Screening films that contain carbon by electron affinity

This entry searches 12 films that contain carbon for one with an electron affinity of 2.857 eV, allowing 0.100 eV. I calculate candidates in turn with LDA, using GPAW.

The following table shows the band gap of the candidates, as obtained in earlier calculations.

| candidate | crystal structure | film | band gap (eV) |
|---|---|---|---|
| CO2(100) | P4_12_12 | 4.0 Å | 4.5 |
| Si2Ge5C(11-20) | P3m1 | 9.4 Å | 0.2 |
| Si2GeSnC2(11-20) | P3m1 | 3.5 Å | 0.6 |
| NaCNO(11-20) | R3m | 6.9 Å | 4.6 |
| Si3Ge2C(11-20) | P3m1 | 3.6 Å | 0.6 |
| Si2Ge2SnC(11-20) | P3m1 | 3.8 Å | 0.6 |
| Ge3C(11-20) | P3m1 | 7.2 Å | 0.5 |
| Y3C2Br(11-20) | P-3m1 | 7.2 Å | 0.4 |
| Si2GeC(100) | Pmn2_1 | 10.1 Å | 0.3 |
| GeSn2C(11-20) | R3m | 3.9 Å | 0.5 |
| BaCO3(001) | Pnma | 8.9 Å | 3.6 |
| Si3GeSnC3(11-20) | P3m1 | 6.7 Å | 0.4 |

Among films that contain carbon, the band gap and the electron affinity have mostly moved in opposite directions in earlier results: where the band gap is larger, the electron affinity is usually smaller. The search uses this as a guide.

Si2Ge2SnC(11-20) is calculated first and gives 4.521 eV. That is too high, so the next candidate should have a larger band gap: CO2(100), with 4.5 eV. It gives 3.644 eV. Since the value is too high, a larger band gap is needed. NaCNO(11-20) has 4.6 eV and gives 1.908 eV. Summary after three runs: the search found no crystal. With 2.857 eV as the target, the search rule and the results in hand place the wanted band gap between 4.5 eV and 4.6 eV, and no remaining candidate has a value there. The closest result was 3.644 eV, for CO2(100).